Screening films that contain silicon by work function

Using SIESTA at the PBEsol level, we looked for a crystal among 10 films that contain silicon whose work function is 3.41 eV, within 0.06 eV, one calculation at a time.

For each candidate, the mean nearest-neighbour distance from earlier calculations is as follows:

```
candidate	crystal structure	film	mean nearest-neighbour distance (Å)
SiC(10-10)	NiAs type	9.9 Å	2.00
TiNiSi2(100)	Pmn2_1	3.8 Å	2.36
AlCo2Si2(0001)	P-3m1	13.9 Å	2.30
TiSi(010)	Cmmm	4.1 Å	2.62
ZrTiSi2(100)	Pmn2_1	3.7 Å	2.52
PtSi(010)	Pnma	5.5 Å	2.39
Si3C(11-20)	R3m	6.8 Å	2.00
SrZn2Si2(010)	Imm2	4.4 Å	2.60
Ti2ZnSi(110)	Pmmm	6.8 Å	2.67
La3ZrSi4(001)	–	12 Å, Zr at the surface	2.75
```

The choice is guided by earlier results for films that contain silicon: in these, a larger mean nearest-neighbour distance usually comes with a smaller work function.

The search starts with AlCo2Si2(0001), giving 4.89 eV. The result is above the target, so we moved to La3ZrSi4(001), whose mean nearest-neighbour distance is larger at 2.75 Å. It gives 3.43 eV. This meets the target of 3.41 eV, so it is the crystal in question.